In this exercise, the change in volume per atom of 9 point defects in crystals that contain arsenic is calculated candidate by candidate with PBE in VASP, until one is found at 1.1 % within 0.1 %.

For each candidate, the distance to the site's neighbours has already been calculated. The table gives these values.

| candidate | crystal structure | defect | mean distance to neighbours (Å) |
|---|---|---|---|
| Al7Sb3As4 | R3m | Se-doped, cell of 42 atoms | 2.5876 |
| SrMg2As2 | P-3m1 | Sb-doped, −3% biaxial strain in the (0001) plane, cell of 30 atoms | 2.8879 |
| MgAs2H4O8 | P-1 | P-doped, cell of 30 atoms | 1.5532 |
| BAs | wurtzite | Te-doped, cell of 36 atoms | 2.2482 |
| In4SbAs3 | P-43m | Sn-doped, cell of 32 atoms | 2.7904 |
| Ga2SbAs | Pmm2 | Te-doped, cell of 24 atoms | 2.7860 |
| AlTlAsP | Pmm2 | Si-doped, cell of 32 atoms | 2.5324 |
| ZnSnAsP | Pmm2 | Cu-doped, cell of 32 atoms | 2.3482 |
| ZnSnAs2 | R3m | 7.14% Se | 2.6112 |

Among point defects in crystals that contain arsenic, a larger distance to the site's neighbours has mostly gone together with a larger change in volume per atom in earlier results. We use this tendency to choose among the candidates.

For Si-doped AlTlAsP, the first candidate, the change in volume per atom is found to be 0.4 %.

As the result is too low, we proceed to ZnSnAs2 with 7.14% Se, whose distance to the site's neighbours of 2.6112 Å is larger. The calculation gives 1.1 %.

The result matches the target of 1.1 % within the tolerance, so this is the crystal we were looking for.